The study searches 16 crystals of space group R3m for one with a maximum zone-centre phonon frequency without LO shift of 654.6 cm⁻¹, within 20.0 cm⁻¹. We compute the maximum zone-centre phonon frequency without LO shift for one candidate after another, using PET-OMAD-S in UPET.

The table below lists the bulk modulus of every candidate from earlier calculations.

| candidate | bulk modulus (GPa) |
|---|---|
| Ga4CdBi4S | 42 |
| PtSn3SeS7 | 38 |
| CdHg4Te4Se | 42 |
| Sc3AlInN5 | 200 |
| Hg2TeS | 46 |
| B5As2P2N | 163 |
| AlCuAg | 114 |
| CuGePS | 85 |
| Ga7As3N4 | 102 |
| Ga6InSb7 | 46 |
| Zn4CdSe4S | 61 |
| Ga2In5N7 | 139 |
| B2SbAs | 113 |
| Ga3In2SbAs4 | 54 |
| Al3Ga2As5 | 66 |
| Al5As2P3 | 77 |

The search draws on earlier results for crystals of space group R3m, in which the maximum zone-centre phonon frequency without LO shift is mostly higher where the bulk modulus is higher.

Our first calculation, on Ga6InSb7, returns 214.6 cm⁻¹. Too low. The next candidate, Ga2In5N7, has a higher bulk modulus (139 GPa) and yields 652.5 cm⁻¹. It is the crystal the search is after, so no further candidate is checked.